Which biaxial strain in the (0001) plane gives RbKAl2Ge2O8 (P3) the band gap we want

Take RbKAl2Ge2O8 (P3). Which biaxial strain in the (0001) plane gives it a band gap of 3.612 eV, to within 0.010 eV? We'll find out by running PBE in GPAW 26.7.0. We can't pick any setting we like. We can run at 0, +1, +2 and +3 %, and only there.

Start with 0 %. It comes out at 3.642 eV.

Too high at the extreme setting. So we can drop that end and look only the other way. +2 % is next. The result is 3.497 eV.

Between 0 % and +2 % the value crosses the target. So +1 % is next. It comes out at 3.572 eV.

Between 0 % and +1 % there is nothing else to try. The target 3.612 eV lies between them, yet both results miss the tolerance. We report 0 %, with 3.642 eV, as the closest. A straight line between the two suggests +0.4 %.